**Biaxial strain in the (10-10) plane and the density of Nb3VTe4Se4 (P3m1): locating a target value**

Find the biaxial strain in the (10-10) plane for which the density of Nb3VTe4Se4 (P3m1) equals 7.007 g/cm³, within 0.020 g/cm³. The calculations use PBE+D3(BJ) and run in VASP. Calculations are available only at 0, +1, +2 and +3 %.

Start with +2 %. The calculation returns 6.949 g/cm³. We have a value that is too low. It is known that stretching a crystal usually lowers its density. This points to +1 % as the next setting. That run gives 7.045 g/cm³. The settings +1 % and +2 % are neighbours. The target 7.007 g/cm³ lies between their results, but neither result is within the tolerance. The closest is +1 %, with 7.045 g/cm³. A straight line between the two results reaches the target at about +1.4 %.